## Volume per atom of YAlGaN3 (P2_1) tuned by strain along [010] under uniaxial stress

Goal: a volume per atom of 12.853 Å³ (within 0.006 Å³) for YAlGaN3 (P2_1), to be reached by adjusting the strain along [010] under uniaxial stress. All runs used PET-OMAD-S in UPET. Runs were possible only at 0, +0.8, +1.6 and +2.4 %.

Started at +1.6 %. Result: 12.812 Å³.

Result too low. Because stretching a crystal usually gives it more volume, the search moved to +2.4 %, which returned 12.851 Å³.

That met the target within the tolerance. The search was closed after two runs.